## Locating the share of Al replaced by Ga at which Al2O3 (R-3c) attains a prescribed formation energy

The question here is at which share of Al replaced by Ga the formation energy of Al2O3 (R-3c) reaches -2.4415 eV/atom, within 0.0600 eV/atom, and calculations with RPA@r2SCAN in VASP 6.6.1 are used to answer it. The crystal structures used here had been relaxed beforehand with r2SCAN. Only the settings 0, 25, 50, 75 and 100 % are open to calculation, which means that the value in question has to be located within this fixed set.

We begin at 25 %, where the calculation gives -3.0804 eV/atom. This is too low, and since a single run does not show which way to go, a second run is made at 50 %. It gives -2.7582 eV/atom. A linear estimate from the last two results places the target at about 75 %, so the next run is made at 75 %, the closest setting available, and gives -2.4357 eV/atom. This meets the target -2.4415 eV/atom within the tolerance, which concludes the search after three runs.

For reference, the table below lists every run discussed so far, arranged in the sequence in which each was made.

```json
[
  {"share replaced (%)": 25, "formation energy (eV/atom)": -3.0804},
  {"share replaced (%)": 50, "formation energy (eV/atom)": -2.7582},
  {"share replaced (%)": 75, "formation energy (eV/atom)": -2.4357}
]
```